The aim is to find the strain along [100] under uniaxial stress at which the minimum direct gap of YAl2Ga4InN8 (Pm) reaches 3.36 eV, within 0.01 eV. This is determined from PBE0@PBE calculations in GPAW. All structures had previously been relaxed with PBEsol. Results can be obtained for -2.4, -1.2, 0, +1.2 and +2.4 %, and for no setting in between or beyond.

The initial run is at 0 %. It gives 3.30 eV.

The value is too low. A single run gives no direction, so a second run follows at -1.2 %, giving 3.33 eV.

The last two runs define a straight line that meets the target at about -2.4 %. Running at the nearest available setting, -2.4 %, gives 3.36 eV.

The result lies close enough to the target of 3.36 eV, so no further run is needed.